The aim is to find the biaxial strain in the (110) plane at which the volume per atom of AuIrMo6 (Pm-3) reaches 16.11 Å³, within 0.02 Å³. This is determined by calculations with PBE in the unnamed code. No settings other than 0, +1, +2 and +3 % are accessible in the calculations.

The search was started at +3 %, where a value of 16.26 Å³ was obtained. It is known that stretching a crystal usually gives it more volume. Because the current value is too high, +1 % was chosen next, and it yielded 15.96 Å³.

A straight line through the last two runs reaches the target at about +2.0 %. The nearest available setting, +2 %, gave 16.11 Å³. The required value of 16.11 Å³ is reproduced within the tolerance. No further settings were tried.